Finding the biaxial strain in the (0001) plane that gives Sb2Te2Se (R-3m) a target density

This search looks for the biaxial strain in the (0001) plane at which Sb2Te2Se (R-3m) reaches a density of 6.56 g/cm³, within 0.01 g/cm³. I ran the calculations with PBE+D3(BJ) in VASP 6.6.1. My runs are restricted to a fixed set of settings, namely -1.6, -0.8, 0, +0.8 and +1.6 %.

I began with a run at 0 %, which gave 6.46 g/cm³. The value so far is too low. Since stretching a crystal usually lowers its density, I moved to -1.6 %, which gave 6.56 g/cm³. The result lies within the tolerance of the target, so no further runs are needed.